At which thickness of a film with (111) faces does the work function of ScAl3 (Cu3Au type) come to 4.41 eV, within a tolerance of 0.01 eV? This is established through calculations with LDA using VASP 6.6.1. Structural relaxation preceded these calculations and was performed with PBEsol. For this purpose, computations are limited to the values 7.1, 9.4, 11.8 and 14.1 Å.

The search begins at 9.4 Å, where the result is 4.46 eV. As the value is too high and the direction of change is not yet known, a second run at 11.8 Å is performed, with a result of 4.48 eV. The value moved away from the target. The direction is therefore reversed, and a run at 7.1 Å produces 4.42 eV. This value lies within the tolerance, and the search concludes.